We look for the share of N replaced by C at which Si3N4 (P6_3/m) has a maximum gap near the Fermi level of 2.9 eV, within 0.1 eV, using PBE calculations in GPAW. Before these calculations, the crystal structures had been relaxed with PBEsol. Calculations are available only at the following settings: 0, 3.12, 6.25 and 12.5 %.

The first run, at 12.5 %, gives 2.5 eV. Starting at an extreme setting gave a value below the target. The remaining candidates therefore all lie on one side, and 6.25 % is tried next. The result is 2.6 eV. Moving further in the same direction, to 0 %, gives 4.3 eV. Since the target falls between the runs at 0 % and 6.25 %, we try 3.12 %, between them, and obtain 2.9 eV. That falls within the tolerance, which ends the search. It took four runs in total.